Matching a target minimum direct gap within sheets that contain niobium

We calculate the minimum direct gap of 10 sheets that contain niobium one by one with PBE+D3(BJ) in VASP until one reaches 1.1 eV within 0.1 eV. Earlier calculations provide the mean nearest-neighbour distance of each candidate, listed below.

```
candidate           form  mean nearest-neighbour distance (Å)
LaNbN2Cl2       2 layers                                 2.32
NbReMo2S8       2 layers                                 2.40
ScNbP2Br2       2 layers                                 2.51
NbAlAs2Br2      2 layers                                 2.53
NbI2O       single layer                                 2.35
NbBiC2      single layer                                 2.12
Nb3Br8          2 layers                                 2.62
TaNbMo2O11      2 layers                                 1.81
NbInP2Br2   single layer                                 2.53
NbSbC2      single layer                                 2.09
```

For sheets that contain niobium, earlier results show that the minimum direct gap mostly falls as the mean nearest-neighbour distance rises, with a larger mean nearest-neighbour distance giving a smaller minimum direct gap. This steers the search. The first candidate is Nb3Br8, and its minimum direct gap comes out at 0.2 eV. To bring the value up, we take LaNbN2Cl2, a crystal with a smaller mean nearest-neighbour distance of 2.32 Å. The result is 1.5 eV. A linear estimate from the last two results suggests a mean nearest-neighbour distance of roughly 2.41 Å. The closest remaining candidate is NbReMo2S8, with 2.40 Å, whose calculation yielded 1.1 eV. This crystal is the one the search looks for, so it ends here.